### Finding the biaxial strain in the (001) plane that gives La2FeCoSi2 (P-4m2) the volume per atom we want

So, for La2FeCoSi2 (P-4m2): which biaxial strain in the (001) plane brings its volume per atom to 18.84 Å³, to within 0.02 Å³? We'll work it out with PBEsol, using Quantum ESPRESSO. The runs are limited to -2.25, -1.5, -0.75 and 0 %, with nothing in between.

The first run, at 0 %, gives 19.11 Å³.

We know that stretching a crystal usually gives it more volume. With the current value too high, the sensible next step is −1.5 %, and that gives 18.84 Å³. That lands inside the tolerance around the target of 18.84 Å³, so we stop.